Using PBEsol in VASP, we look for the thickness of a film with (110) faces at which Na2BrCl (P4/mmm) has a band gap of 4.561 eV, give or take 0.007 eV. In this workflow the setting can take the values 5.8, 8.7, 11.5 and 14.4 Å and nothing in between.

A first run at 11.5 Å yields 4.592 eV. Since the result is too high and a single point says nothing about the direction, we add a run at 8.7 Å, which gives 4.609 eV.

The last step went the wrong way, so the next run is at 14.4 Å, on the other side. It gives 4.563 eV. With that, the target is reached within the tolerance and the workflow stops.